## Among crystals of three elements, one crystal with the wanted lattice thermal conductivity at 300 K

Here, 11 crystals of three elements are candidates for a lattice thermal conductivity at 300 K of 198.90 W/(m K), with a tolerance of 2.00 W/(m K). Their lattice thermal conductivities at 300 K are calculated singly with PBEsol, run in VASP 6.6.1, until one fits. For each candidate, the transverse speed of sound is already known from previous calculations:

```
candidate         transverse speed of sound (km/s)
ZnBeS2 (I-42d)                                 3.7
AlIn2As3 (I-4m2)                               2.4
Ba2Nb2O7 (C2/m)                                1.9
AlPSe4 (I-4)                                   1.8
B3PN2 (I-4m2)                                  8.7
ZnCdO2 (P-4m2)                                 2.0
MgZnTe2 (P3m1)                                 1.8
Zn3SeS2 (I-4m2)                                2.6
MgCdSe2 (P-4m2)                                1.8
Ga4AsP3 (P-4m2)                                3.4
RbTlO2 (R-3m)                                  1.9
```

Earlier results for crystals of three elements show that those with a higher transverse speed of sound mostly also have a higher lattice thermal conductivity at 300 K, and this guides the choice among the candidates. Beginning with ZnBeS2, the lattice thermal conductivity at 300 K is found to be 22.18 W/(m K). Too low, then. Moving to a higher transverse speed of sound leads to B3PN2 (8.7 km/s), for which the calculation returns 198.17 W/(m K). The result identifies this crystal as the one sought, which concludes the search.